Target: maximum instantaneous d-shell moment of Mn3Pt (P-4m2) equal to 3.413 μB (tolerance 0.010 μB). Varied: biaxial strain in the (100) plane. Method: PBEsol+DMFT, w2dynamics 1.1.5 on the bands of Quantum ESPRESSO 7.5. Crystal structures were relaxed with PBEsol before these calculations. The calculations assume a paramagnet at 600 K. The data set contains runs at 0, +1.5, +3 and +4.5 % and at no other settings.

The first run, at +3 %, gives 3.497 μB. The value is above the target, and the direction of change is not yet known. A second run at 0 % gives 3.278 μB. The last two runs, joined by a straight line, give an estimate of +1.8 %. At +1.5 %, the nearest setting available, the result is 3.410 μB. This value meets the target within the tolerance, and the search is finished after three runs.

The following table lists every run described above, in order of execution.

```
strain (%)  max. instantaneous moment of a d shell (μB)
3                                                 3.497
0                                                 3.278
1.5                                               3.410
```